Which of 10 crystals of space group R-3m has a mean nearest-neighbour distance of 2.7736 Å, within 0.0200 Å? We calculate the mean nearest-neighbour distance for one candidate at a time with PBEsol in VASP.

Below, the candidates are listed with their known mean atomic mass.

| candidate | mean atomic mass (u) |
|---|---|
| B4C | 11.05 |
| Pb5Te2Se3 | 152.81 |
| ZnCd4O5 | 59.50 |
| Hf2Ti3CN4 | 56.86 |
| RbICl2 | 70.82 |
| AlCu7 | 58.98 |
| Fe3Ni | 56.56 |
| MnFe3 | 55.62 |
| Al2Cu2Ag | 57.79 |
| Hf2Al3Rh | 90.14 |

Within crystals of space group R-3m, earlier results show that the mean nearest-neighbour distance is mostly larger when the mean atomic mass is higher. Candidates are chosen with this in mind.

1. Starting with Al2Cu2Ag, we get 2.5871 Å.
2. This is too low, so the next candidate has a higher mean atomic mass: RbICl2, with 70.82 u. It gives 2.7819 Å.

The search ends with this crystal, which meets the target after two runs.